Tuning the volume per atom of WMo4 (I4/m) through the biaxial strain in the (100) plane

The question is at what biaxial strain in the (100) plane the volume per atom of WMo4 (I4/m) equals 15.860 Å³, give or take 0.010 Å³. Each run is a PET-OMat-S calculation in UPET 0.3.1. Calculations can be done at 0, +0.5, +1 and +1.5 % and at no other setting.

We start at +1 % and get 16.050 Å³. We are too high at the moment. Since stretching a crystal usually gives it more volume, 0 % is the sensible next step. It comes out at 15.865 Å³. That is within the tolerance, so the search stops here.